We have 9 crystals that contain oxygen, and we want the one whose elastic constant C11 comes to 104.3 GPa, give or take 7.0 GPa. Each candidate gets its own SevenNet-l3i5 calculation in SevenNet. Earlier calculations give us the formation energy of every candidate, as listed here:

```
candidate  structure  formation energy (eV/atom)
La3SnO         Pm-3m                     -1.5546
Y2AlGaO6       P-6m2                     -2.9619
SrMg2CO         P3m1                     -0.7428
KBrO4         I4_1/a                     -0.3941
Cu2O           Pn-3m                     -0.4247
Cd4SiSnO8      F-43m                     -1.4508
BaSrIrO4        I4mm                     -1.8875
Sr2ZrSnO6     P4/mmm                     -2.6924
AlAsO4        P3_221                     -1.9761
```

Earlier results give a useful rule for crystals that contain oxygen: where the formation energy is higher, the elastic constant C11 is mostly lower. We let this guide the choice. First up is Cd4SiSnO8, with an elastic constant C11 of 167.6 GPa. The result exceeds the target. The next choice, SrMg2CO, has a higher formation energy of -0.7428 eV/atom and gives 132.4 GPa. The result exceeds the target, so a higher formation energy is needed. Cu2O has -0.4247 eV/atom and gives 105.6 GPa. This is the crystal we were looking for, so the search ends here.